## On locating a prescribed minimum direct gap among crystals of four elements

The aim is to identify, among 11 crystals of four elements, one with a minimum direct gap of 1.751 eV within 0.100 eV. The candidates are calculated one after the other with PBEsol in GPAW 26.7.0. The table below lists the known mean atomic mass of each candidate.

| candidate | structure | mean atomic mass (u) |
|---|---|---|
| NaInSi2O6 | C2/c | 29 |
| Cs2TiBr3Cl3 | R3m | 73 |
| Al2In2AsP3 | Amm2 | 56 |
| CaAlPO | P6_3mc | 29 |
| CdAg2SiS4 | I-42m | 61 |
| Zr2HfTiO8 | I-42m | 45 |
| Ge2Sn2Te3Se | Cm | 106 |
| CaSc2TiO6 | Imm2 | 27 |
| SrCdBiF | P4/nmm | 107 |
| Sr2ZrHfO6 | Fm-3m | 54 |
| CuAgBrCl | P3m1 | 72 |

For crystals of four elements, a higher mean atomic mass has mostly been found to go with a smaller minimum direct gap in earlier results, and the choice of the next candidate is guided accordingly.

The search begins with Sr2ZrHfO6, and its minimum direct gap is found to be 3.475 eV. To lower the result, a crystal with a higher mean atomic mass is required, and Ge2Sn2Te3Se, with 106 u, is selected. It gives 0.367 eV. To raise the result, a crystal with a lower mean atomic mass is required, and Cs2TiBr3Cl3, with 73 u, is selected. It gives 1.724 eV. Since this value lies within the tolerance, the crystal is identified as the one that was sought, three runs having been made in all.